**Screening crystals of three elements for a chosen effective hole mass**

Which of 13 crystals of three elements has an effective hole mass of 0.9 mₑ, within 0.1 mₑ? I calculated the effective hole mass with LAK in VASP, one candidate at a time.

The following table shows, for every candidate, the band gap known from earlier calculations.

\begin{tabular}{lrr}
\hline
candidate & structure & band gap (eV) \\
\hline
Zn2TeSe & P3m1 & 1.16 \\
Li3SbS4 & I-43m & 2.71 \\
ScIn3N4 & P3m1 & 1.04 \\
La2MgO4 & I4/mmm & 2.99 \\
K4ICl3 & Pm-3m & 5.05 \\
YNbO4 & Cmmm & 2.70 \\
Sr3AsBr3 & Pm-3m & 1.96 \\
Si4GeSn & P3m1 & 0.73 \\
Al4Sb3As & P-43m & 1.23 \\
Sc2TeO2 & I4/mmm & 0.34 \\
Ga3AlN4 & P-43m & 3.05 \\
ScInO3 & R3c & 3.54 \\
HfGeO3 & R3m & 4.09 \\
\hline
\end{tabular}

For crystals of three elements, earlier results indicate that a larger band gap mostly goes with a larger effective hole mass, and I chose the candidates with this in mind.

My first calculation was for HfGeO3. The result is 1.5 mₑ. Since the result is too high, the next candidate has a smaller band gap. I chose La2MgO4 (2.99 eV), which gives 1.9 mₑ. The result for La2MgO4 moved away from the target, against the rule of thumb, so the band gap is not all that counts. I continue the search. Since the result is too high, the next candidate has a smaller band gap. I chose ScIn3N4 (1.04 eV), which gives 0.4 mₑ. A straight line through the last two results puts the target at a band gap of about 1.69 eV. Of the remaining candidates, Sr3AsBr3 comes closest (1.96 eV), and it gives 0.4 mₑ. Since the result is too low, the next candidate has a larger band gap. I chose Li3SbS4 (2.71 eV), which gives 0.9 mₑ. So this is the crystal that the search was meant to find, reached after five runs.